Out of 10 crystals of space group P-42m, we want the one with an effective electron mass of 0.852 mₑ within 0.020 mₑ. The effective electron mass comes from PBE calculations in VASP 6.6.1, done candidate by candidate. For each candidate, the band gap is known from earlier calculations and is given in the following table.

| candidate | band gap (eV) |
|---|---|
| Zr2HfSnO8 | 3.80 |
| Al6GaBN8 | 3.27 |
| NaLaTi4Pb2O12 | 1.75 |
| Al4SbAs2P | 0.63 |
| Al6GaBP8 | 1.29 |
| Y2GaInN4 | 0.45 |
| Al6GaBAs8 | 0.73 |
| Zn6BeCdS8 | 2.08 |
| Li2MgI4 | 3.65 |
| B4Sb2AsP | 0.76 |

To pick candidates we lean on earlier results for crystals of space group P-42m: those with a larger band gap mostly have a larger effective electron mass.

1. We begin with NaLaTi4Pb2O12 and obtain 0.679 mₑ.
2. Too low. The next candidate is Al6GaBN8, with a larger band gap of 3.27 eV, and it gives 0.435 mₑ.
3. This goes against our rule of thumb: Al6GaBN8 took us away from the target. So the band gap is only a rough guide, and the search goes on. To bring the value up we choose a larger band gap: Zr2HfSnO8 has 3.80 eV and gives 0.853 mₑ.

This is within the tolerance, so the search ends with this crystal after three runs.